**Selecting among crystals of space group P3m1 that contain phosphorus by volume per atom**

Which of 14 crystals of space group P3m1 that contain phosphorus has a volume per atom of 24.7 Å³, within 0.6 Å³? We answer this by calculating the volume per atom of one candidate after another with PET-MAD-S 1.6 in UPET 0.3.1.

The mean atomic mass, known beforehand for all candidates, is given in the table below.

| candidate | mean atomic mass (u) |
|---|---|
| GaIn2BiP2 | 95.05 |
| ScAl2BP4 | 29.20 |
| Al3PN2 | 23.32 |
| Ga4In2Sb4AsP | 91.79 |
| Ga2SbP | 73.05 |
| Mg2PCl | 28.76 |
| AlGa5P6 | 46.79 |
| GaSb2AsP2 | 75.02 |
| AlIn2SbP2 | 73.39 |
| Al4SbAs2P | 51.31 |
| MgZn2AsP | 52.19 |
| Al3GaP2N6 | 24.72 |
| Al2GaAs2P | 50.75 |
| Ga2InSbP2 | 73.00 |

Earlier results for crystals of space group P3m1 that contain phosphorus link a higher mean atomic mass to a larger volume per atom in most cases, and the candidates are chosen accordingly.

Al3PN2 is calculated first and gives a volume per atom of 13.2 Å³. To raise the result, we select AlIn2SbP2, with a higher mean atomic mass of 73.39 u. Its value is 26.6 Å³. A straight line through the last two results puts the target at a mean atomic mass of about 66.29 u. Of the remaining candidates, Ga2InSbP2 comes nearest (73.00 u), and it gives 24.6 Å³. This crystal is therefore the one sought, found after three runs.